In this protocol the maximum zone-centre phonon frequency without LO shift of 12 crystals of space group R3m is calculated one crystal after the other with AM05 in SIESTA 5.4.2 until one of them reaches 156 cm⁻¹ within 20 cm⁻¹.

The starting point is the volume per atom of the candidates, taken from earlier calculations and given in the following table.

| candidate | volume per atom (Å³) |
|---|---|
| Pb2TeSe | 41.8 |
| ZnSnN2 | 13.8 |
| GaInP2 | 23.2 |
| Si6GeSn | 22.2 |
| MgSnN2 | 14.5 |
| CdSnPb2Se4 | 27.0 |
| MgZnO2 | 12.0 |
| Cd2TeSe | 31.7 |
| MgGeN2 | 12.3 |
| SrZrAg2Sn2 | 25.3 |
| NaBiSeS | 25.7 |
| KLaBrN | 25.3 |

Among crystals of space group R3m, a larger volume per atom has in earlier results mostly gone together with a lower maximum zone-centre phonon frequency without LO shift. The search uses this to decide which candidate to try. The calculation for Si6GeSn, the first candidate, yields 481 cm⁻¹. To bring the value down toward the target, a crystal with a larger volume per atom is chosen next: Cd2TeSe, at 31.7 Å³, which gives 180 cm⁻¹. Because the last result is too high, we move to Pb2TeSe, whose volume per atom of 41.8 Å³ is larger. The calculation yields 148 cm⁻¹. That agrees with the target of 156 cm⁻¹ closely enough, so this is the crystal in question, and the search stops.